Target: a mean nearest-neighbour distance of 2.1505 Å for NaScO2 (R-3m), within 0.0020 Å. The pressure is varied in LDA runs with CP2K 2026.2. Settings are limited to 0, 2, 4 and 8 GPa.

At 0 GPa, the first run gives 2.1680 Å. The value so far is too high. Since pressure usually brings the atoms closer together, the next run uses 4 GPa, which gives 2.1493 Å. That is close enough to the target of 2.1505 Å, and the search stops after two runs.